Calculations with PBE in the unnamed plane-wave code are used to determine the strain along [010] under uniaxial stress at which WMoO4 (Cmmm) has a transverse strain of 0.125 %, within 0.020 %. Calculations are available only at -1.5, -0.75, +0.75 and +1.5 %, so the question can be answered only for these settings.

For the first run, at +0.75 %, the value obtained is −0.110 %.

Given that a crystal that is stretched in one direction usually shrinks across it, and that the present value is too low, the setting −0.75 % follows. Its result is 0.125 %. In total two runs were needed, as this result falls within the tolerance.